## Protocol: setting the density of Mg2ZnO3 (P-3m1) through the strain along [0001] under uniaxial stress

We look for the strain along [0001] under uniaxial stress that brings the density of Mg2ZnO3 (P-3m1) to 4.668 g/cm³ within 0.005 g/cm³, calculating with PBE in the unnamed code. The possible settings for a run are limited to -3.6, -2.4, -1.2 and 0 %, so the answer has to be found among these values.

At -1.2 %, the starting point, the calculation gives 4.607 g/cm³. So far the result is too low. It is known that stretching a crystal usually lowers its density. The search therefore continues with -2.4 %, and the calculation returns 4.640 g/cm³. A linear estimate from the last two points puts the target near -3.4 %, so the run is made at -3.6 %, the closest setting available, and gives 4.671 g/cm³. That is within the tolerance, and no further run is needed.